The question is which of 15 crystals that contain oxygen has a density of 8.1 g/cm³, within 0.2 g/cm³. The density is calculated with PBE in VASP, one candidate at a time.

Already known for all of them, the mean atomic mass is shown in the following table.

| candidate | structure | mean atomic mass (u) |
|---|---|---|
| AlBi3O6 | R3 | 75.0 |
| Ti3GeO8 | C2 | 28.7 |
| NaAu3O2 | P-3m1 | 107.6 |
| LuScAl2O6 | R32 | 37.0 |
| Sr2ZrTiO6 | P4/mcc | 41.0 |
| ZrNb3O8 | Pmm2 | 41.5 |
| NbPb2BiO6 | Amm2 | 81.2 |
| TaV2MoO8 | Cmmm | 42.2 |
| NaLiTa2O4 | P-3m1 | 57.0 |
| LiLaSn2O6 | P4/mmm | 47.9 |
| Ti2MnNiO6 | R3 | 30.5 |
| LuInO3 | R32 | 67.6 |
| CaZrAl2O6 | P4/mmm | 28.1 |
| ZrW3O8 | P-4m2 | 64.2 |
| Li2WO4 | spinel | 37.4 |

Within crystals that contain oxygen, previous results suggest that a higher mean atomic mass usually comes with a higher density, so the mean atomic mass serves as a guide.

The calculation for Ti3GeO8, the first candidate, yields a density of 2.0 g/cm³. Since the result lies below the target, the next candidate should have a higher mean atomic mass. The crystal NaAu3O2, with 107.6 u, gives 8.1 g/cm³. The result lies within the allowed deviation from the target, and this crystal ends the search.